We seek the biaxial strain in the (001) plane at which Ta2O5 (Cmmm) attains a volume per atom of 14.57 Å³, within 0.08 Å³, using PET-OMAD-S calculations in UPET 0.3.1. Calculations are, however, available only at -3, -1.5, 0, +1.5 and +3 %, so the answer must be drawn from these settings alone.

We begin at 0 %, which gives 13.78 Å³. +3 % is the setting taken next. The reasoning is straightforward: the value is at present too low, and stretching a crystal usually gives it more volume. At +3 % the calculation gives 14.57 Å³. The result lies within the tolerance, so no further runs are needed.